Among 14 crystals of space group P3m1, which reaches a bulk modulus of 139.99 GPa to within 4.00 GPa? UPET 0.3.1 calculations with PET-OMat-S, one candidate at a time, will tell. Earlier calculations give the following mean nearest-neighbour distances for the candidates.

| candidate | mean nearest-neighbour distance (Å) |
|---|---|
| Mg3Zn2CdSe6 | 2.5481 |
| Al4AsP3 | 2.3988 |
| Ta4WCN4 | 2.2106 |
| Si4GeSn | 2.4061 |
| Mg2Cd2HgS5 | 2.5190 |
| GaIn2BBi4 | 2.7189 |
| CaZnCd2O4 | 2.1412 |
| YGaN2 | 2.0455 |
| CdSnPbS3 | 2.8550 |
| Mn3CuAg2 | 2.6533 |
| NiPdRuSi6 | 2.3960 |
| MnFe2Co | 2.4115 |
| MnCdTeSe | 2.8317 |
| Cd4TeSe2S | 2.6692 |

The mean nearest-neighbour distance serves as a guide here, since earlier results for crystals of space group P3m1 show that a larger mean nearest-neighbour distance mostly comes with a lower bulk modulus.

MnCdTeSe comes first and gives 53.15 GPa.

The value falls short of the target, so the next candidate has a smaller mean nearest-neighbour distance. Mg2Cd2HgS5, at 2.5190 Å, gives 53.29 GPa.

Below the target. Next is Ta4WCN4, whose mean nearest-neighbour distance is smaller at 2.2106 Å, with a result of 332.67 GPa.

A straight line through the last two results puts the target at a mean nearest-neighbour distance of about 2.4233 Å. Nearest among the rest is MnFe2Co (2.4115 Å), which gives 124.88 GPa.

The linear estimate is a mean nearest-neighbour distance of about 2.3969 Å. Of the remaining candidates, NiPdRuSi6 comes closest with 2.3960 Å, and it gives 141.92 GPa.

That is the crystal sought. Search complete after five runs.